This search concerns Zr2Hf5N7 (C2/m): which pressure gives a volume per atom of 11.53 Å³, within 0.02 Å³? Each run is a PBE calculation in VASP 6.6.1. The settings available for the runs are 0, 3, 6 and 9 GPa, and no others.

First setting: 0 GPa. Result: 11.80 Å³. Because pressure lowers the volume per atom and the current value is too high, the next setting to try is 3 GPa. This yields 11.67 Å³. A linear estimate based on the last two runs gives 6.2 GPa. Next is 6 GPa, the closest available setting, with a result of 11.54 Å³. The value lies within the tolerance of the target, so no further runs are needed.